### Strain along [001] under uniaxial stress needed to reach a target volume per atom in CaWO4 (I4_1/a)

The task is to find the strain along [001] under uniaxial stress at which CaWO4 (I4_1/a) has a volume per atom of 12.995 Å³, to within 0.020 Å³. The calculations use PBEsol in Quantum ESPRESSO. The data set covers the settings -3, -1.5, 0, +1.5 and +3 % and no others.

The first run, at 0 %, gives 12.774 Å³.

Because stretching a crystal usually gives it more volume, a result that is too low tells us which side to search on. The next run uses +3 % and gives 12.995 Å³.

The value is within the tolerance, which completes the search after two runs.